# Screening crystals of space group P4mm by density

Among 9 crystals of space group P4mm, I want one whose density is 3.762 g/cm³, within 0.200 g/cm³. I run PBE in the unnamed code, one candidate after another.

I already have the mean atomic mass for each candidate. It is listed here:

```
candidate,mean atomic mass (u)
Bi2Se3,131.0
Ni3PtSi4,60.4
BeCd2Se3,78.5
Sc3BN2,28.9
Mg3Sn2N2,48.3
ZnSn2N2,66.2
MnW2BiN,129.1
Cd3SnO,94.4
AlInAsP3,51.6
```

Previous results for crystals of space group P4mm link mean atomic mass and density. Those with a higher mean atomic mass mostly have a higher density, and I choose on that basis.

The first calculation, for Ni3PtSi4, gives 7.957 g/cm³.

Too high. Moving to a lower mean atomic mass, the next choice is Sc3BN2 (28.9 u), which yields 2.877 g/cm³.

Too low a result was obtained, and the next candidate, Mg3Sn2N2, was picked for its higher mean atomic mass of 48.3 u. Its result is 3.816 g/cm³.

This crystal fits, which ends the search.